At what share of Te replaced by Se does the lattice parameter b of Cd4HgTe5 (Imm2) reach 22.6677 Å, within 0.0700 Å? Calculations with r2SCAN in VASP 6.6.1 answer this question. Calculations can be run only at the settings 0, 40, 60, 80 and 100 %.

The first run, at 60 %, gives 22.3372 Å. With the value below the target, a probe at 0 % follows. It returns 23.1977 Å. The last two runs define a straight line. It meets the target at roughly 37 %, so the next run is at 40 %. The value is 22.6248 Å. This lies within the tolerance. The search ends here.

The runs discussed so far are summarised in the table below, in the sequence in which they were performed.

| share replaced (%) | b (Å) |
|---|---|
| 60 | 22.3372 |
| 0 | 23.1977 |
| 40 | 22.6248 |